### Finding the pressure that gives Ta2O5 (I4/mmm) a chosen change in volume per atom

Using UPET with PET-OMAD-S, we search for the pressure at which Ta2O5 (I4/mmm) reaches a change in volume per atom of −2.06 %, within 0.10 %. Calculations are available only at the following settings: 1.5, 3, 4.5 and 6 GPa.

The search begins at 4.5 GPa, where the result is −2.94 %. The value is too low. Since one run cannot tell us in which direction to move, we try a second setting, 6 GPa, and obtain −3.88 %. From a straight line through the two most recent results, the target lies at about 3.1 GPa. So the next run is at 3 GPa, the nearest available setting. It gives −1.99 %. That is close enough to −2.06 %, and the search stops after three runs.